# Strain along [0001] under uniaxial stress required for a target mean nearest-neighbour distance of Sc4AlGeC2 (P-6m2)

Target: a mean nearest-neighbour distance of 2.4891 Å for Sc4AlGeC2 (P-6m2), within 0.0020 Å, set by strain along [0001] under uniaxial stress. Runs use PBE in GPAW. Runs can be performed at -3, -1.5, 0, +1.5 and +3 % and at no other setting.

The first run, at 0 %, gives 2.4719 Å. The current value is too low. It is known that stretching a crystal usually moves its atoms apart, so the search moves to +1.5 % and obtains 2.4812 Å.

The last two runs, joined by a straight line, reach the target at about +2.8 %. The run at +3 %, the nearest setting, yields 2.4905 Å. The target 2.4891 Å is met within the tolerance, which ends the search after three runs.